For GaIn3Se2S2 (P3m1), we searched for the biaxial strain in the (0001) plane yielding a density of 4.849 g/cm³ within 0.010 g/cm³, with each run calculated at the PBE+D3(BJ) level in GPAW 26.7.0. Runs can be carried out only at -1.5, 0, +1.5 and +3 %, with no intermediate settings.

Starting at 0 %, we obtain 5.024 g/cm³. It is known that stretching a crystal usually lowers its density. As the value reached so far is too high, the search moves to the side this points to, where +3 % gives 4.848 g/cm³. This agrees with the target of 4.849 g/cm³ within the tolerance, and the search therefore ends here.